Here the task is to find, among 13 crystals of space group Pmmn, a crystal whose longitudinal speed of sound is 4.984 km/s, with a tolerance of 0.200 km/s. Each candidate is calculated separately with PBEsol, running the unnamed code.

The table below lists the volume per atom of every candidate, taken from earlier calculations.

```
candidate  volume per atom (Å³)
Ta2O5                    13.781
ZrHfO4                   11.020
V2O5                     12.709
CuIr                     13.011
RbV2O5                   15.368
Nb2O5                    13.901
CuAg                     14.188
NiPtGe                   13.668
Nb2Se5                   29.135
VNi4Mo                   11.434
ScZrN2                   11.448
Ag2GeO3                  13.499
YScN2                    12.746
```

I rely on a pattern seen earlier for crystals of space group Pmmn: those with a larger volume per atom mostly show a lower longitudinal speed of sound. Starting with Nb2Se5, I get 2.731 km/s. Too low, then. I move to RbV2O5, whose volume per atom is smaller at 15.368 Å³, and get 4.663 km/s. A straight line through the last two results puts the target at a volume per atom of about 13.081 Å³. Of the crystals left, CuIr comes nearest, at 13.011 Å³, and it gives 4.773 km/s. The value falls short, so I look for a smaller volume per atom and pick YScN2, at 12.746 Å³. Its result is 8.409 km/s. Let me sum up where the search stands after four runs. Judging by the results and the rule I followed, the volume per atom I need lies between 12.746 Å³ and 13.011 Å³. No candidate left untried has a volume per atom in that window. The best I found was 4.773 km/s, for CuIr.